Looking for the pressure that gives Pd2Ru3Si3Ge2 (Cmmm) a density of 9.23 g/cm³ (within 0.01 g/cm³). Using r2SCAN in the unnamed code. Settings are limited to 0, 1.5, 3 and 4.5 GPa. Other values cannot be run.

First calculation at 0 GPa gives 9.17 g/cm³. Value too low at this point. Pressure raises the density, so we try 1.5 GPa next. The run gives 9.23 g/cm³. This is within the tolerance of the target. The search ends.